## How the pressure is chosen to give Hf2TiRuN4 (Pmmm) a wanted volume per atom

At which pressure does the volume per atom of Hf2TiRuN4 (Pmmm) come to 10.806 Å³, within 0.010 Å³? This is found out here by a series of calculations with PET-OMat-S, carried out in UPET 0.3.1. Calculations can be run only at the following settings: 0, 2, 4 and 6 GPa.

At 2 GPa, the first run gives 10.721 Å³. The result obtained so far is too low. This can be corrected by using the fact that pressure lowers the volume per atom. On that basis 0 GPa is chosen, giving 10.807 Å³. The target is therefore met within the tolerance, and the search ends here after two runs.